### Searching films with (11-20) faces that contain sulfur for a given ionisation energy

We look among 9 films with (11-20) faces that contain sulfur for one whose ionisation energy is 4.89 eV, to within 0.05 eV. Each candidate is calculated separately with PBE in Quantum ESPRESSO 7.5. From earlier calculations, the band gap of each candidate is already known:

```
candidate          crystal structure    film  band gap (eV)
Zn2CdHgS4(11-20)                P3m1  10.0 Å           1.46
Zn2Hg2SeS3(11-20)               P3m1   4.1 Å           1.81
ZnS(11-20)                  wurtzite   3.8 Å           3.11
LiScS2(11-20)                   R-3m   5.5 Å           1.04
CdPb3S4(11-20)                  R-3m   6.2 Å           0.49
ZnBe3Te2S2(11-20)                R3m   5.8 Å           1.55
MgZn2CdS4(11-20)                P3m1   6.0 Å           2.49
Ge4SnTe4S(11-20)                 R3m   8.4 Å           0.77
Pb5TeS4(11-20)                  R-3m   8.6 Å           1.31
```

In earlier results for films with (11-20) faces that contain sulfur, band gap and ionisation energy mostly rise together: a larger band gap, a higher ionisation energy. That tells us where to look. We start with Zn2CdHgS4(11-20), which gives 5.87 eV. Too high. So next a crystal with a smaller band gap: CdPb3S4(11-20), whose band gap is 0.49 eV. It gives 4.78 eV. Join the last two results with a straight line and the target falls at a band gap near 0.59 eV. We take Ge4SnTe4S(11-20), with 0.77 eV, and get 4.77 eV. Ge4SnTe4S(11-20) went the wrong way, against the rule of thumb. The band gap does not decide everything. We continue. Since that is too low, we pick a crystal with a larger band gap, namely LiScS2(11-20) at 1.04 eV. It gives 4.89 eV. That settles it. This crystal is the one looked for.